Tuning the mean nearest-neighbour distance of AlCu (P4/mmm) by thickness of a film with (110) faces

The mean nearest-neighbour distance of AlCu (P4/mmm) should come to 2.5519 Å, within 0.0005 Å. The thickness of a film with (110) faces that achieves this is sought with PBEsol in VASP. Runs are possible only at 6, 10, 14 and 18 Å.

At 18 Å, the first result is 2.5619 Å.

Already at an end of the range, the first run gave a value that is too high. That leaves settings on one side only. Next is 10 Å, which gives 2.5556 Å.

Going the same way, the search continues at 6 Å. Result: 2.5522 Å.

Here the search ends, since the result is within the tolerance.